### MgCl2 (CdI2 type): finding the right number of layers for a target ionisation energy

So for MgCl2 (CdI2 type), we're looking for the number of layers where the ionisation energy comes out at 8.48 eV, within 0.01 eV. The runs are r2SCAN+D3(BJ), done in VASP 6.6.1. The structures weren't relaxed with the same method. That was done beforehand with PBE+D3(BJ). The choices are 1, 2, 3 and 4 layers. Those are the only settings we can run.

Let's begin at 1 layer. We get 8.63 eV. Too high at the extreme setting. So we can drop that end and look only the other way. 3 layers is next. The result is 8.48 eV. That is close enough to 8.48 eV. The search is done after two runs.